Question: which of 13 crystals that contain aluminium has a band gap of 1.032 eV, within 0.080 eV? The band gap is calculated for one candidate at a time with r2SCAN in VASP.

Earlier calculations give the following mean nearest-neighbour distance for the candidates.

| candidate | mean nearest-neighbour distance (Å) |
|---|---|
| AlGaIn2O6 (R3) | 1.9743 |
| TiTaAl10 (R-3) | 2.7387 |
| Al4Bi2SbAs (P-42m) | 2.5949 |
| Al3Ga2Sb5 (I-4m2) | 2.6681 |
| AlInTe2 (I4/mcm) | 2.8255 |
| Sc2Al (P6_3/mmc) | 2.9111 |
| Al2In2PN3 (Pmm2) | 2.0492 |
| Al2Ga2InSb5 (Cm) | 2.6803 |
| SrAlGeH (P3m1) | 2.1160 |
| Al5InSbAs3P2 (P1) | 2.4427 |
| AlGaInAs3 (I4mm) | 2.5321 |
| AlGa2P3 (Cc) | 2.3601 |
| AlIn (Cmmm) | 3.0950 |

For crystals that contain aluminium, mean nearest-neighbour distance and band gap have mostly moved in opposite directions in earlier results: a larger mean nearest-neighbour distance, a smaller band gap. Candidates are picked accordingly.

1. For Al2Ga2InSb5, calculated first, the result is 0.826 eV.
2. Being below the target, this result points to a crystal with a smaller mean nearest-neighbour distance. Al4Bi2SbAs, whose mean nearest-neighbour distance is 2.5949 Å, gives 0.763 eV.
3. Contrary to the expected trend, Al4Bi2SbAs ends up further from the target. The mean nearest-neighbour distance does not account for everything. Since the value is below the target, AlGaInAs3 follows, with its smaller mean nearest-neighbour distance of 2.5321 Å. It gives 0.000 eV.
4. The value for AlGaInAs3 went the wrong way. The mean nearest-neighbour distance is evidently not the only factor. A smaller mean nearest-neighbour distance should raise the result. Candidate SrAlGeH (2.1160 Å) gives 1.014 eV.

The target was 1.032 eV, and this crystal meets it. Search stopped after four runs.